This search identifies, among 8 crystals that contain tungsten, a crystal whose formation energy equals -2.0846 eV/atom within 0.0800 eV/atom, calculating one candidate at a time (r2SCAN+rVV10, the unnamed code). From earlier calculations, the candidates have the following volumes per atom:

| candidate | volume per atom (Å³) |
|---|---|
| WMo3O12 (Pm) | 12.321 |
| W2MoO6 (P3m1) | 11.244 |
| WSe2 (R3m) | 20.716 |
| Nb2WMoSe6S2 (Pmm2) | 20.795 |
| AlRh2W (P4/mmm) | 13.783 |
| PtWTe4 (P2/m) | 26.266 |
| W4Te5Se3 (Cm) | 23.912 |
| WMoTe4 (C2/m) | 25.696 |

Guided by earlier results, in which crystals that contain tungsten with a larger volume per atom mostly show a higher formation energy, the search proceeds accordingly.

The first candidate, WMoTe4, gives -0.1960 eV/atom. The result exceeds the target. Next is W2MoO6, with a smaller volume per atom of 11.244 Å³, which yields -2.0869 eV/atom. This crystal is the one sought, and the search ends.